At which strain along [110] under uniaxial stress does MgF2 (fluorite) have a minimum direct gap of 8.05 eV? A deviation of up to 0.01 eV is accepted. The search uses rSCAN calculations run in VASP 6.6.1. No runs can be made at settings other than -3, -2, -1 and 0 %.

The first run is made at 0 %. It gives 8.08 eV. The first run used a setting at one end of the range. Its result was too high. Only settings on one side now remain. The next run uses -1 %. It gives 8.05 eV. This value is within the tolerance around the target of 8.05 eV. The search is complete after two runs.